### Finding the biaxial strain in the (010) plane that gives Al2Ga2InSb5 (Cm) a chosen mean nearest-neighbour distance

The aim here is to find the biaxial strain in the (010) plane at which Al2Ga2InSb5 (Cm) has a mean nearest-neighbour distance of 2.694 Å, within 0.001 Å. The mean nearest-neighbour distance was calculated with PET-OMAD-S in UPET. The setting can take only the values 0, +0.8, +1.6 and +2.4 %, and no other values were available for the calculations.

The first run, at 0 %, gives 2.668 Å. At this point the value is too low. It is known that stretching a crystal usually moves its atoms apart. Following this, we chose +1.6 %, which gives 2.688 Å. Fitting a straight line to the last two points gives an estimate of about +2.08 %. The next run is at the nearest available setting, +2.4 %, and gives 2.695 Å. This value is close enough to the target of 2.694 Å, and no further runs are needed.